Calculations with PBEsol in Quantum ESPRESSO are used to find the share of Sb replaced by As at which Ga2In4Sb3P3 (Cm) has a lattice parameter b of 4.227 Å, to within 0.008 Å. The choice is limited to 0, 33.3, 66.7 and 100 %, because runs were possible only at these settings.

The first run, at 66.7 %, gives 4.172 Å. The value is too low. Since a single run does not show the direction, a second run follows at 0 %, giving 4.280 Å. A straight line through the last two runs reaches the target at about 33 %. The nearest available setting is 33.3 %, which gives 4.222 Å. The result lies close enough to 4.227 Å to count as a match, and the search stopped here.